Finding a match in elastic constant C11 among crystals that contain nitrogen

Among 12 crystals that contain nitrogen, I looked for one with an elastic constant C11 of 323 GPa, give or take 10 GPa. Each candidate was calculated separately with PET-OMAD-S in UPET 0.3.1.

The table below lists the volume per atom of each candidate, as known from earlier calculations.

\begin{tabular}{lr}
\hline
candidate & volume per atom (Å³) \\
\hline
Al3GaPN3 (P3m1) & 12.698 \\
Al2Ga3AsN4 (R3m) & 13.174 \\
Sn3N4 (P6\_3/m) & 16.594 \\
AlGa2As2N (I-4m2) & 18.387 \\
Zr6CN3 (R3) & 14.271 \\
CdGeN2 (P3m1) & 13.373 \\
Zr2MoC2N (P3m1) & 11.541 \\
ScN (zinc blende) & 14.165 \\
HfVN2 (P-6m2) & 9.835 \\
Zr2TaC2N (P3m1) & 11.823 \\
AlMoN2 (P3m1) & 11.019 \\
InN (rock salt) & 12.580 \\
\hline
\end{tabular}

Earlier results for crystals that contain nitrogen show that a larger volume per atom mostly goes with a lower elastic constant C11, so that's a useful guide for picking the next candidate. I started with AlGa2As2N, which gives 152 GPa. Too low. Moving to a smaller volume per atom, the next candidate is Zr6CN3 (14.271 Å³), which gives 325 GPa. This crystal fits 323 GPa, which means the search is over after two runs.